Which of 15 crystals of space group Cm that contain carbon reaches a shear modulus of 96.0 GPa, within 4.0 GPa? To answer this, I computed the shear modulus of one candidate at a time with SevenNet-0 in SevenNet. From earlier calculations, I compiled the formation energy of all candidates, as listed below.

| candidate | formation energy (eV/atom) |
|---|---|
| Si10GeSn4C | 0.217 |
| ZrHf4W3C8 | -0.623 |
| Sc3MnBC3 | -0.536 |
| Si5Ge3PbC3 | 0.233 |
| NbW2CN2 | -0.355 |
| CuAg2SeC3S2N3 | 0.178 |
| ZrSiC2 | -0.129 |
| Ta5CrSi3C3 | -0.407 |
| Sc3NiBC3 | -0.545 |
| Si5Ge3SnC3 | 0.197 |
| Si5C7 | 0.458 |
| Si6Ge3C | 0.182 |
| Ta2Nb4C3 | -0.567 |
| Si7Ge4C | 0.163 |
| Hf2Ti3C2N3 | -1.478 |

For crystals of space group Cm that contain carbon, previous results indicate that the shear modulus is mostly lower when the formation energy is higher. This guided my selection.

I began with Si5Ge3SnC3 and found a shear modulus of 36.4 GPa. The result lies below the target, which calls for a lower formation energy. I took Ta2Nb4C3, at -0.567 eV/atom, and its calculation gave 65.0 GPa. A straight line through the last two results puts the target at a formation energy of about -1.395 eV/atom. Of the remaining candidates, Hf2Ti3C2N3 comes closest, at -1.478 eV/atom, and it gave 131.1 GPa. That is too high. Moving to a higher formation energy, I calculated ZrHf4W3C8, whose formation energy is -0.623 eV/atom, and found 98.2 GPa. This agrees with 96.0 GPa within the tolerance, so no further candidates needed to be examined.